At which pressure does the lattice parameter b of Ni6Pt2Si7Ge (Pm) reach 3.3632 Å, give or take 0.0030 Å? Calculations with r2SCAN in the unnamed plane-wave code can answer that. Only 0, 5, 10 and 15 GPa are available as settings for the runs.

At 5 GPa, the first calculation comes out at 3.3846 Å.
With the current value too high, we can use a simple physical fact. Pressure usually shortens the lattice parameters. Following this, the search moves to 15 GPa and obtains 3.3437 Å.
On a straight line through the last two points, the target sits at about 10.2 GPa. The closest setting available is 10 GPa, with a result of 3.3623 Å.
This meets the target of 3.3632 Å within the tolerance, so no further runs are needed. In all, the search took three runs.